For HfGa6Fe6 (Immm), the biaxial strain in the (001) plane is varied until the mean nearest-neighbour distance reaches 2.4695 Å within 0.0008 Å. Each run is an LDA calculation in VASP. No values are stored for settings other than -1.5, 0, +1.5 and +3 %.

The search opens with a run at 0 %, which gives 2.4673 Å. The value so far is too low. Since stretching a crystal usually moves its atoms apart, the next run uses +1.5 %, which gives 2.4715 Å. Between 0 % and +1.5 %, two neighbouring settings, the results bracket 2.4695 Å, but neither is within the tolerance. +1.5 % is the nearer of the pair and gives 2.4715 Å. Drawing a straight line between the two results suggests that the target would be reached at about +0.8 %.